# Candidates from films with (11-20) faces with a required ionisation energy

Among 9 films with (11-20) faces, one with an ionisation energy of 6.672 eV (tolerance 0.020 eV) is sought. Candidates are calculated one after the other with HSE06 in VASP. Before these calculations, all structures were relaxed with PBE. The table below gives the band gap of the candidates, as obtained in earlier calculations.

```json
[
  {"candidate": "CdHg2Te2S(11-20)", "crystal structure": "P3m1", "film": "9.1 Å", "band gap (eV)": 1.6},
  {"candidate": "GaAlAs2(11-20)", "crystal structure": "R3m", "film": "8.1 Å", "band gap (eV)": 1.8},
  {"candidate": "MgZnO2(11-20)", "crystal structure": "R3m", "film": "8.2 Å", "band gap (eV)": 3.4},
  {"candidate": "Cu3AuSO(11-20)", "crystal structure": "R3m", "film": "9.8 Å", "band gap (eV)": 1.9},
  {"candidate": "K4BeAsP(11-20)", "crystal structure": "R3m", "film": "14.2 Å", "band gap (eV)": 1.0},
  {"candidate": "AlGaCu2O4(11-20)", "crystal structure": "P-3m1", "film": "7.4 Å", "band gap (eV)": 2.3},
  {"candidate": "CdHgTeSe(11-20)", "crystal structure": "R3m", "film": "9.1 Å", "band gap (eV)": 1.6},
  {"candidate": "Zn4CdTe2S3(11-20)", "crystal structure": "R3m", "film": "8.3 Å", "band gap (eV)": 2.6},
  {"candidate": "AlIn2P3(11-20)", "crystal structure": "P3m1", "film": "4.1 Å", "band gap (eV)": 2.7}
]
```

In earlier results for films with (11-20) faces, crystals with a larger band gap were mostly found to have a higher ionisation energy. This is taken into account when selecting the next candidate.

A first calculation, for GaAlAs2(11-20), yields 5.586 eV. Since the value is too low, the next candidate is Zn4CdTe2S3(11-20), with a larger band gap of 2.6 eV. Its result is 6.064 eV. This is too low, so a crystal with a larger band gap is next: AlIn2P3(11-20), whose band gap is 2.7 eV. It gives 6.070 eV. That is below the target, so we choose MgZnO2(11-20), whose band gap of 3.4 eV is larger. It gives 6.685 eV. This crystal is the one sought, and the search ends with four runs in total.